Target: a Debye temperature of 470.0 K, within 7.0 K. Candidates: 11 crystals of space group Fm-3m. Method: HSE06 in the unnamed code, one candidate per run.

Values of volume per atom for each candidate, from earlier calculations, are listed below.

```
candidate  volume per atom (Å³)
KBaV2O6                  11.276
Ba2AlRuO6                12.167
Ti6AlSnC2                14.560
NbMo3                    15.865
VMo3                     14.764
CaMnF6                   16.665
KBaTa2O6                 13.140
Mg2Sc6O                  20.963
Sr2ZrPdO6                12.857
Cu7Ge                    12.312
Ba2ZrPdO6                13.539
```

For crystals of space group Fm-3m, earlier results indicate that a larger volume per atom mostly goes with a lower Debye temperature. The next candidate is chosen on this basis.

1. Starting with Ba2AlRuO6, the result is 557.7 K.
2. The result exceeds the target. The next candidate has a larger volume per atom: Ti6AlSnC2 (14.560 Å³), which gives 559.3 K.
3. Ti6AlSnC2 moved the result away from the target. The volume per atom is evidently an incomplete guide, and the search continues. Since the value is above the target, CaMnF6 is chosen next for its larger volume per atom of 16.665 Å³. It yields 407.8 K.
4. A straight line through the last two results puts the target at a volume per atom of about 15.801 Å³. Of the remaining candidates, NbMo3 comes nearest (15.865 Å³), and it gives 450.0 K.
5. Fitting a straight line to the last two points, the target corresponds to a volume per atom near 15.486 Å³. VMo3, at 14.764 Å³, is the nearest candidate left and yields 466.8 K.

Result: VMo3, with 466.8 K. The target of 470.0 K is met after five runs.